# Screening crystals that contain europium by elastic constant C44: a guide for beginners

In this example we have 10 crystals that contain europium and want to find one whose elastic constant C44 is 99.1 GPa, within 3.0 GPa. The elastic constant C44 is calculated for one candidate at a time, using MACE-MPA-0 in MACE.

Earlier calculations have already provided the mean nearest-neighbour distance for every candidate, as shown in the table below.

| candidate | structure | mean nearest-neighbour distance (Å) |
|---|---|---|
| EuZn2AsP | P3m1 | 2.606 |
| EuTi2PbO6 | P4/mmm | 2.129 |
| EuGaRu2As | I4mm | 2.610 |
| BaEuTi2O6 | P4/mmm | 2.141 |
| LaEuO3 | P3m1 | 2.400 |
| SrEuTi2O6 | P4/mmm | 2.132 |
| EuAgPdAs2 | P4/nmm | 2.717 |
| Eu3CdO4 | Pm-3m | 2.509 |
| EuPdSb | P6_3/mmc | 2.896 |
| CaEuTi2O6 | P4/mmm | 2.117 |

A helpful pattern comes from earlier results for crystals that contain europium: when the mean nearest-neighbour distance is larger, the elastic constant C44 is mostly lower. We use this to decide where to look.

To get started, we calculate Eu3CdO4 and obtain 50.6 GPa. The result is too low. Following our rule, we turn to CaEuTi2O6, which has a smaller mean nearest-neighbour distance of 2.117 Å, and obtain 97.0 GPa. This crystal therefore meets the target of 99.1 GPa within the tolerance, and the search stops after two runs.